**Screening crystals of three elements for a target density**

Task: find which of 13 crystals of three elements has a density of 7.369 g/cm³, within 0.300 g/cm³. The density is calculated for one candidate at a time with r2SCAN+SOC in the unnamed code. The mean atomic mass of each candidate is already known:

```
candidate     structure  mean atomic mass (u)
AgPtBi2           P-3m1                180.23
Nb4V2C3           P-3m1                 56.62
AlCu5Hg2         I4/mmm                 93.24
Ga2PN            P4/mmm                 46.11
SnPbTe2            R-3m                145.28
InAu6Sn           P-6m2                176.92
SnSF2            P4/mmm                 47.19
La3InO            Pm-3m                109.51
ScBN2               R3m                 20.95
Zn3SeS2            Imm2                 56.54
MgZnSn     half-Heusler                 69.46
Rb2PtCl6          Fm-3m                 64.30
Sn2SeS3            R-3m                 68.76
```

In earlier results on crystals of three elements, mean atomic masses and densities mostly rise together, a higher mean atomic mass going with a higher density. The search relies on this.

1. Starting with Ga2PN, the result is 5.746 g/cm³.
2. Too low. A candidate with a higher mean atomic mass is next, Sn2SeS3 (68.76 u), which gives 4.650 g/cm³.
3. The step to Sn2SeS3 led away from the target, which shows that mean atomic mass is only a rough guide. The search proceeds. To raise the result, La3InO is tried, with a higher mean atomic mass of 109.51 u. It gives 6.915 g/cm³.
4. Since the value is too low, the next candidate is SnPbTe2, whose mean atomic mass is higher (145.28 u). Result: 7.206 g/cm³.

This crystal is the match, found after four runs.